# Searching films that contain arsenic for a given ionisation energy

The workflow calculates the ionisation energy of 10 films that contain arsenic, one at a time. It stops when a result lies within 0.100 eV of 8.107 eV. The calculations use LDA in CP2K. For each candidate, the band gap is already known from earlier calculations. The table shows these values.

```
candidate      crystal structure                    film  band gap (eV)
B3AsN2(100)                 Imm2                   8.6 Å          1.477
In2SbAs(110)               I-42d                  11.2 Å          0.602
NaAsBrF5(001)                  –  8 Å, Br at the surface          2.752
CdGeAs2(110)               I-42d                  12.6 Å          0.616
RbAsC2N2(100)                  –  9 Å, As at the surface          2.439
InAs(110)            zinc blende                  10.8 Å          0.604
AlGa2As3(010)               Imm2                  12.1 Å          0.835
ZnGeAs2(110)                   –  8 Å, As at the surface          0.376
NaAsHF5(001)                   –   8 Å, H at the surface          5.542
Ga2AsP(11-20)               P3m1                   5.9 Å          0.817
```

For films that contain arsenic, earlier results show a trend. Where the band gap is larger, the ionisation energy is mostly higher. The choice of candidates follows this trend. InAs(110) is calculated first. It gives 4.927 eV. This result is too low. The next candidate therefore has a larger band gap. It is NaAsHF5(001), with a band gap of 5.542 eV. Its result is 8.076 eV. The target of 8.107 eV is met by this crystal. The search stops after two runs.